## Which biaxial strain in the (10-10) plane brings the density of HfMoN2 (P-3m1) to its target value

Using PET-OMat-S in UPET, we searched for the biaxial strain in the (10-10) plane that brings the density of HfMoN2 (P-3m1) to 11.17 g/cm³, with a tolerance of 0.02 g/cm³. The set of settings we were able to run comprises -1.6, -0.8, 0, +0.8 and +1.6 % and nothing else.

We began at 0 % and obtained 11.37 g/cm³. The value obtained so far was too high, and since stretching a crystal usually lowers its density, the search moved to +0.8 %, which gave 11.27 g/cm³. The last two runs, joined by a straight line, point to about +1.60 %. At +1.6 %, the nearest setting we could use, the calculation gave 11.16 g/cm³. The target of 11.17 g/cm³ is therefore met at +1.6 %, where the value is 11.16 g/cm³, and three runs were needed to get there.